The aim is to find, among 13 crystals that contain iron, one whose elastic constant C44 equals 47.6 GPa within 5.0 GPa. Candidates are calculated one at a time with PET-OMat-S, using UPET 0.3.1. Earlier calculations provide the volume per atom of each candidate, listed as follows.

```
candidate    structure  volume per atom (Å³)
Fe2PCl           P-4m2                  15.2
Al2Fe           I4/mmm                  12.8
MnFe2Ni12Pt       R-3m                  11.4
MnFeCo2          I-4m2                  10.9
Fe5Co2PdPt2     P4/mmm                  13.0
FeAgP            P-62m                  15.0
Al3Fe3S4O4         R3m                  14.0
CrFe4SiB2       I4/mcm                   9.8
In2FeCu4W         R-3m                  14.8
MnFe6CoPt2        P4mm                  12.4
FeCu3Si4            R3                  12.4
Cr3Fe3Ge2        P-6m2                  12.1
Fe5Co6NiPt2       P4mm                  12.0
```

Earlier results for crystals that contain iron show that those with a larger volume per atom mostly have a lower elastic constant C44. This guides the choice of candidates.

The first candidate is MnFe6CoPt2, with a calculated elastic constant C44 of 106.9 GPa. To lower the result, we select In2FeCu4W, with a larger volume per atom of 14.8 Å³. Its value is 23.6 GPa. A straight line through the last two results puts the target at a volume per atom of about 14.1 Å³. Of the remaining candidates, Al3Fe3S4O4 comes nearest (14.0 Å³), and it gives 48.2 GPa. The search is thus complete after three runs, with this crystal as the result.